The goal is a band gap of 5.99 eV, within 0.02 eV, for SiO2 (rutile). The setting to adjust is the strain along [100] under uniaxial stress, and each run uses r2SCAN in Quantum ESPRESSO 7.5. Structures were not relaxed with the method used here but earlier, with PBEsol. Keep in mind that calculations are possible at -3, -1.5, 0, +1.5 and +3 % only.

We start at 0 % and obtain 6.06 eV.

The value is too high. One run alone does not tell the direction, so we try -1.5 % next and get 6.15 eV.

From a linear estimate based on the last two runs, the target lies near +1.2 %. The closest setting we can use is +1.5 %, giving 5.99 eV.

This result lies within the tolerance, and the search ends here.

For reference, here are the runs just described, listed in the order in which they were done.

```
strain (%)	band gap (eV)
0	6.06
-1.5	6.15
1.5	5.99
```